## A target minimum direct gap among crystals of three elements

Target: a minimum direct gap of 2.005 eV, with a tolerance of 0.100 eV. Candidates: 12 crystals of three elements. Each is calculated in turn with PBE in Quantum ESPRESSO. Structural relaxation was done beforehand, with LDA.

The table below gives the known mean atomic mass of every candidate.

| candidate | mean atomic mass (u) |
|---|---|
| SrTiO3 (P4mm) | 37 |
| YCoO3 (R-3c) | 39 |
| IrPS (Pmn2_1) | 85 |
| Al3InN4 (Pm-3m) | 31 |
| WAs2O7 (P2_1/c) | 45 |
| ScInN2 (P4/mmm) | 47 |
| ScInO3 (R-3) | 42 |
| Li7TaO6 (R3) | 23 |
| GaCuSe2 (I-42d) | 73 |
| LaAlO3 (R-3c) | 43 |
| Zr2SN2 (P6_3/mmc) | 49 |
| KNbO3 (P4mm) | 36 |

We choose candidates with one rule in mind: in earlier results for crystals of three elements, those with a higher mean atomic mass mostly had a smaller minimum direct gap. The calculation for YCoO3, our first candidate, gives a minimum direct gap of 0.457 eV. The result is below the target, which points to a crystal with a lower mean atomic mass. For Al3InN4, with a mean atomic mass of 31 u, the value obtained is 3.473 eV. A linear estimate based on the last two results gives a mean atomic mass of about 35 u. The closest remaining candidate, KNbO3 with 36 u, gives 2.477 eV. Following a straight line through the last two points, we look for a mean atomic mass near 38 u. That leads to SrTiO3 (37 u), with a result of 2.280 eV. The search comes up empty this time. Every result so far, together with the rule we followed, points to a mean atomic mass between 37 u and 39 u for the wanted crystal. Yet no untried candidate has a value in that window. SrTiO3 came closest, with 2.280 eV.